Screening films with (100) faces by electron affinity

Goal: find which of 13 films with (100) faces has an electron affinity of 2.9 eV, within 0.1 eV. We calculate the electron affinity one candidate at a time with optB88-vdW in SIESTA 5.4.2. All geometries had been relaxed with PBEsol before this step.

Each candidate's band gap is known from previous calculations and listed below.

```
candidate         crystal structure    film  band gap (eV)
AlIn2As3(100)                 I-4m2   4.2 Å           1.63
BaZnSO(100)                    Cmcm   9.8 Å           2.26
GaIn2As3(100)                 I-4m2   6.3 Å           0.34
Hf2N2O(100)                    C2/m  17.8 Å           1.93
Ga2O3(100)                     C2/m  11.9 Å           2.15
GeSnO4(100)                 P-42_1m   6.9 Å           1.72
Si2Ge2SnC(100)                 Imm2   3.6 Å           0.91
MgZnHg3Te5(100)                Imm2   4.5 Å           1.83
ZrO2(100)                    Pca2_1  10.5 Å           3.48
GaIn4P5(100)                   Imm2   6.1 Å           0.60
LaNbSi2O8(100)                I-4m2   3.4 Å           1.17
SrZrO3(100)                    Pnma   8.7 Å           3.56
Sc2GeTe2Se2(100)               Imm2   5.6 Å           0.64
```

In earlier results for films with (100) faces, those with a larger band gap mostly showed a smaller electron affinity. So we lean on the band gap when choosing.

We started with GaIn4P5(100). Its electron affinity comes out at 4.7 eV. The last result is above the target, so the search moves to a larger band gap. Hf2N2O(100), with 1.93 eV, gives 2.9 eV. This is the crystal we were looking for, found after two runs.